This section follows a search through 12 crystals that contain scandium for an effective electron mass of 0.199 mₑ, with a tolerance of 0.020 mₑ, where each candidate was calculated in turn with LDA in FLEUR. Each structure entered these calculations after a prior relaxation with r2SCAN. Known from earlier work, the minimum direct gap of each candidate appears in the table below.

| candidate | minimum direct gap (eV) |
|---|---|
| LaLuSc2O6 (P-3m1) | 3.0 |
| Sr2ScNbO6 (Fm-3m) | 2.7 |
| Sc2AlIn3N6 (Pm) | 1.7 |
| Sc2TeS2 (Immm) | 1.1 |
| LiScRhSb (F-43m) | 1.2 |
| YSc2InN4 (I4/mmm) | 0.6 |
| Sc2InN3 (P-3m1) | 1.4 |
| ScN (P6_3/mmc) | 1.0 |
| ScInN2 (Pmn2_1) | 1.6 |
| ScAlO3 (cubic perovskite) | 2.2 |
| Sc2AlN3 (C2/m) | 0.4 |
| Sc2AlIn3N6 (C2/m) | 2.3 |

For crystals that contain scandium, previous results indicate that the effective electron mass is mostly larger when the minimum direct gap is larger, and the search made use of this. The first candidate is ScN, whose effective electron mass comes out as 0.340 mₑ. Being too high, the result leads to Sc2AlN3, a candidate with a smaller minimum direct gap of 0.4 eV. Its calculation gives 0.200 mₑ. This is the crystal that was sought, and the search ends here.